We search among 10 crystals of space group C2/m for a crystal with a band gap of 4.1 eV, within 0.2 eV. We calculate the band gap for one candidate at a time with r2SCAN in the unnamed plane-wave code. A preceding relaxation with PBEsol provides the crystal structures used here.

We list the known mean atomic mass of the candidates below.

| candidate | mean atomic mass (u) |
|---|---|
| Ta2NbTe6 | 135.6 |
| In2O3 | 55.5 |
| Al8TeSe3O8 | 35.4 |
| Sc2O3 | 27.6 |
| Zr3HfN4 | 63.5 |
| NiPt2Ir2 | 166.7 |
| ZrMo3N4 | 54.4 |
| ScGaO3 | 32.5 |
| WMo5N6 | 62.3 |
| HfSiO4 | 45.1 |

The choice of candidates follows a trend seen in earlier results for crystals of space group C2/m. In these, a higher mean atomic mass usually comes with a smaller band gap. The search begins with Zr3HfN4, which yields 0.0 eV. The result lies below the target, which points to Sc2O3 with its lower mean atomic mass of 27.6 u. It yields 4.1 eV. This crystal is therefore the one we look for, and the search ends.